In search of the right strain along [0001] under uniaxial stress: the mean nearest-neighbour distance of HfTiNbN3 (P-3m1)

At which strain along [0001] under uniaxial stress does the mean nearest-neighbour distance of HfTiNbN3 (P-3m1) reach 2.1695 Å, within 0.0005 Å? Calculations with PBEsol in VASP are used to answer this question. Calculations are available only at the following settings: -3, -1.5, 0, +1.5 and +3 %.

At -1.5 %, the starting point, the calculation returns 2.1642 Å.

It is well established that stretching a crystal usually moves its atoms apart. As the current result was too low, the setting +1.5 % was the sensible next choice, and it returned 2.1694 Å. This meets the target within the tolerance, and two runs were needed in all.